We want to find the biaxial strain in the (0001) plane at which the strain normal to the plane of NiCu3 (R-3m) reaches 0.78 %, within 0.10 %. To answer this, we run LDA calculations in SIESTA. For this question, results are available only for -2, -1, +1 and +2 %.

At −2 %, the first calculation yields 1.45 %.

We know that a crystal that is stretched in a plane usually gets thinner across it. With the current value too high, this points to −1 % as the next setting, and the run there gives 0.73 %.

Since this falls within the tolerance, the search ends after two runs.

If we interpolate between the runs, the value 0.78 % itself lies at about −1.07 %.